Selecting from crystals that contain indium by elastic constant C44

Task: among 11 crystals that contain indium, find one whose elastic constant C44 is 36.30 GPa, within 4.00 GPa. Candidates are computed one after another. We use LDA in CP2K 2026.2.

Each candidate's mean nearest-neighbour distance was calculated before. The values are listed here.

```
candidate                  mean nearest-neighbour distance (Å)
InSe (R3m)                                              2.6292
In6As5P (P3m1)                                          2.5952
GaInSb2 (P-4m2)                                         2.6826
InGeTe3 (P-31m)                                         2.6126
AlInO3 (cubic perovskite)                               1.9710
AlIn3P4 (P-4m2)                                         2.4649
InAlSb2 (P-4m2)                                         2.6887
ScInN2 (R-3m)                                           2.2454
ScGa2InO6 (P-3m1)                                       1.9674
Ga2InBi2P (I-4m2)                                       2.5921
AlGaInN3 (P3m1)                                         1.9376
```

For crystals that contain indium, mean nearest-neighbour distances and elastic constants C44 mostly move in opposite directions in earlier results. So a larger mean nearest-neighbour distance points to a lower elastic constant C44. The choice follows this rule.

The search begins with AlGaInN3. It gives 71.23 GPa. This is too high. So a crystal with a larger mean nearest-neighbour distance comes next. That is ScInN2, with a mean nearest-neighbour distance of 2.2454 Å. It gives 90.06 GPa. This result of ScInN2 runs against the guide. So the mean nearest-neighbour distance is not the only thing that counts. We go on with the search. To bring the value down, I chose GaInSb2, with a larger mean nearest-neighbour distance of 2.6826 Å, and it gave 34.34 GPa. This matches the target of 36.30 GPa. The crystal sought is found after three runs.